# Finding the biaxial strain in the (001) plane that gives SiSn3C4 (P-43m) a chosen mean nearest-neighbour distance

Sought: the biaxial strain in the (001) plane at which SiSn3C4 (P-43m) has a mean nearest-neighbour distance of 2.038 Å, within 0.001 Å. Calculations with LAK in VASP. Of all settings, only -1.6, -0.8, 0, +0.8 and +1.6 % can be used for runs.

First run at +1.6 % gives 2.052 Å. It is known that stretching a crystal usually moves its atoms apart. With the value too high, this favours 0 %, which gives 2.038 Å. That matches 2.038 Å within tolerance, and the search stops here, after two runs.